The search covers 12 crystals that contain nickel. The goal is a density of 4.3 g/cm³, within 0.3 g/cm³. One by one, candidates get an r2SCAN+rVV10 calculation in VASP 6.6.1. Here are the candidates with their mean atomic mass, which is already known.

| candidate | structure | mean atomic mass (u) |
|---|---|---|
| TiNiIr2Si4 | Pm | 75.4 |
| HfNi2Si2 | I4/mmm | 70.4 |
| NiH2O2 | P3m1 | 18.5 |
| NiAg3 | Cu3Au type | 95.6 |
| NiH2O2 | P-3m1 | 18.5 |
| NiSe2 | P6_3/mmc | 72.2 |
| NiAs2 | Pnnm | 69.5 |
| NbNiS4 | P-6m2 | 46.6 |
| Ti4NiPt3Ge4 | P-43m | 93.8 |
| Ni2AuSn | Heusler | 108.3 |
| FeCo2Ni | C2/m | 58.1 |
| NbCo2Ni | P4/mmm | 67.4 |

Earlier results for crystals that contain nickel show a pattern. Those with a higher mean atomic mass mostly have a higher density. This guides the choice of the next candidate.

We start with Ni2AuSn. The result is 12.6 g/cm³. The result is above the target. We turn to a crystal with a lower mean atomic mass: NiH2O2 (P3m1), at 18.5 u. Its result is 3.9 g/cm³. Too low. NbNiS4 has a higher mean atomic mass, namely 46.6 u, so it comes next. It gives 4.2 g/cm³. So the search has found its crystal. It took three runs.